**Target formation energy: a search through crystals that contain niobium**

Which of 10 crystals that contain niobium reaches a formation energy of -1.8893 eV/atom? A deviation of up to 0.0700 eV/atom is accepted. The candidates are calculated one after the other, using PBE in Quantum ESPRESSO 7.5. Known mean atomic masses of the candidates:

| candidate | mean atomic mass (u) |
|---|---|
| NbRuCN (P3m1) | 55.0 |
| TaNbTl6Se4S4 (Cmm2) | 121.5 |
| Ta2NbCN2 (Imm2) | 82.5 |
| NbSbTe8 (P422) | 123.5 |
| TiTaNbC3 (I4mm) | 59.6 |
| Nb6PdPt (P4/mmm) | 107.4 |
| Li4Ta3NbGe4O20 (Pm) | 39.8 |
| TiTa2Nb2WN6 (P-6) | 72.0 |
| TiNb2N3 (P-6m2) | 45.9 |
| ZrNb2WN4 (Cm) | 64.6 |

Earlier results for crystals that contain niobium show a trend. Those with a higher mean atomic mass mostly have a higher formation energy. This guides the choice of candidates.

1. The search starts with TiTa2Nb2WN6. The calculated formation energy is -1.0985 eV/atom.
2. The value lies above the target. So the next candidate should have a lower mean atomic mass. TiNb2N3 is chosen, at 45.9 u. Its result is -1.2531 eV/atom.
3. The last result is too high. A crystal with a lower mean atomic mass is next. This is Li4Ta3NbGe4O20, with a mean atomic mass of 39.8 u. It gives -2.2908 eV/atom.

After three runs, the search is closed without a result. By the guiding rule and the values obtained, the wanted crystal should have a mean atomic mass between 39.8 u and 45.9 u. No remaining candidate has a mean atomic mass in that range. The nearest value came from Li4Ta3NbGe4O20, at -2.2908 eV/atom.